Al2O3 (R3m): locating a target band gap as a function of biaxial strain in the (0001) plane

This search addresses the biaxial strain in the (0001) plane at which Al2O3 (R3m) attains a band gap of 6.3 eV (tolerance 0.1 eV), using VASP 6.6.1 at the G0W0@PBE level. The geometries used here were obtained from an earlier relaxation with r2SCAN. No settings other than -0.75, 0, +0.75 and +1.5 % were available for the calculations.

A value of 6.7 eV results from the initial calculation at 0 %. The result is too high. Since a single run does not indicate which direction to take, a further calculation at +1.5 % is made, yielding 6.3 eV. With this value, the target of 6.3 eV is reached within the tolerance after two runs, and the search was stopped.